One candidate at a time, PBEsol calculations in VASP 6.6.1 are used to find which of 13 crystals that contain silicon reaches a maximum zone-centre phonon frequency without LO shift of 477.89 cm⁻¹, to within 20.00 cm⁻¹. The mean nearest-neighbour distance of each candidate, taken from earlier calculations, is listed below.

```
candidate	mean nearest-neighbour distance (Å)
NbSi2 (I4/mmm)	2.67
FeNiSi4 (P4/mmm)	2.30
Ni2SiGe (P2_1/m)	2.29
Pd3Si2 (P-6m2)	2.48
Ni2SiGe (Pmn2_1)	2.29
GeSiC2 (P-4m2)	1.91
HfSi2GeO8 (P-1)	1.81
Si5Ge3 (P3m1)	2.38
MgSiN2 (I-42d)	1.84
Sc2SiGeO7 (Cm)	1.75
ZrSiC2 (P-4m2)	1.99
W2Si3Ge (P4mm)	2.60
Hf3SiO8 (Immm)	1.91
```

Earlier results for crystals that contain silicon show that those with a larger mean nearest-neighbour distance mostly have a lower maximum zone-centre phonon frequency without LO shift. This trend, which holds for crystals that contain silicon, was used to guide the choice.

Starting with Pd3Si2, a maximum zone-centre phonon frequency without LO shift of 405.44 cm⁻¹ is obtained.

To raise the value, Si5Ge3 is calculated (mean nearest-neighbour distance 2.38 Å, smaller): 483.45 cm⁻¹.

The crystal sought is therefore this one. No further candidates were examined.